Screening crystals of space group P4/mmm that contain chlorine by shear modulus

I have 10 crystals of space group P4/mmm that contain chlorine to choose from and want one with a shear modulus of 14.1 GPa, within 0.9 GPa. The shear modulus is calculated with PET-OMAD-S in UPET 0.3.1, candidate by candidate.

The table shows the mean nearest-neighbour distance of the candidates, taken from earlier calculations.

| candidate | mean nearest-neighbour distance (Å) |
|---|---|
| K2BrCl | 3.204 |
| Mg2CdPCl3 | 2.579 |
| Cs2InAuCl6 | 2.736 |
| Mg2CdAsCl3 | 2.624 |
| Na2BrCl | 2.890 |
| Rb2BrCl | 3.354 |
| LiAgCl2 | 2.663 |
| Ca6AsPCl6 | 2.813 |
| CsCuICl | 2.929 |
| NaAgCl2 | 2.740 |

Earlier results on crystals of space group P4/mmm that contain chlorine link a larger mean nearest-neighbour distance to a lower shear modulus in most cases, and I rely on that when picking candidates.

1. My first calculation is for Mg2CdPCl3, and it gives 32.8 GPa.
2. Since the value is too high, I choose a crystal with a larger mean nearest-neighbour distance, namely CsCuICl at 2.929 Å. Its result is 6.6 GPa.
3. A linear estimate based on the last two results points to a mean nearest-neighbour distance of about 2.829 Å. With 2.813 Å, Ca6AsPCl6 is the closest candidate left. It gives 28.6 GPa.
4. If I draw a straight line through the last two results, the target falls at a mean nearest-neighbour distance of about 2.889 Å. The closest remaining candidate is Na2BrCl, at 2.890 Å, and it yields 13.6 GPa.

So this is the crystal the search was after, and I stop here.